To find the thickness of a film with (110) faces at which the mean nearest-neighbour distance of MnZn (CsCl type) comes to 2.610 Å (within 0.002 Å), I did a series of PET-OMat-S calculations with UPET 0.3.1. Keep in mind that the calculations can only be done at 4.2, 8.5, 12.7 and 17 Å.

The first run, at 4.2 Å, gave 2.643 Å.

After the first result came back too high at an end of the range, the search could only go one way. 8.5 Å was next in line and returned 2.623 Å.

Still short of the target after a step the right way, I tried 12.7 Å, which gave 2.613 Å.

The step was in the right direction but too short, so the next run was at 17 Å, giving 2.609 Å.

That was close enough, so the search ended after four runs.